# A target surface energy among films with (10-11) faces

Among 11 films with (10-11) faces, we look for one with a surface energy of 0.66 J/m² ± 0.03 J/m². Candidates are calculated one by one with PBE in VASP 6.6.1. Each candidate's mean nearest-neighbour distance is already available from earlier calculations, as shown here.

```
candidate	crystal structure	film	mean nearest-neighbour distance (Å)
Sn4P3(10-11)	R-3m	3.5 Å	2.675
Te(10-11)	P3_121	5.3 Å	2.726
NaIn2(10-11)	P6/mmm	11.1 Å	3.106
Rb2O(10-11)	R-3m	10.9 Å	2.719
Li2SnN2(10-11)	P-3m1	5.1 Å	2.124
In2Sb3(10-11)	P-3m1	7.1 Å	2.955
NaSbO3(10-11)	R-3	13.5 Å	2.056
Al2S3(10-11)	R-3c	5.0 Å	2.246
Al3Cu2(10-11)	P-3m1	8.8 Å	2.484
MgAl4(10-11)	R-3m	7.6 Å	2.751
Ni3S2(10-11)	R32	8.1 Å	2.223
```

The choice follows a trend from earlier results for films with (10-11) faces: where the mean nearest-neighbour distance is larger, the surface energy is mostly lower. The first calculation, for Li2SnN2(10-11), gives a surface energy of 0.71 J/m². The result lies above the target. A crystal with a larger mean nearest-neighbour distance comes next, Ni3S2(10-11) (2.223 Å), and gives 0.66 J/m². This is the crystal the search was looking for. It took two runs.